Young's modulus of Ga5AsP4 (Cm) as a function of share of P replaced by N

The share of P replaced by N is sought at which the Young's modulus of Ga5AsP4 (Cm) comes to 163.1 GPa, within 3.0 GPa. The Young's modulus is calculated with PET-MAD-S 1.6 in UPET. Only the settings 25, 50, 75 and 100 % are available for calculation.

First run, at 50 %: 157.6 GPa. The result falls short of the target. To find the direction, a second run is made at 75 %, giving 172.8 GPa. No setting meets the target. The neighbouring settings 50 % and 75 % give results on either side of 163.1 GPa, but neither lies within the tolerance. The closer is 50 %, with 157.6 GPa. Linear interpolation between the two results reaches the target at about 59 %.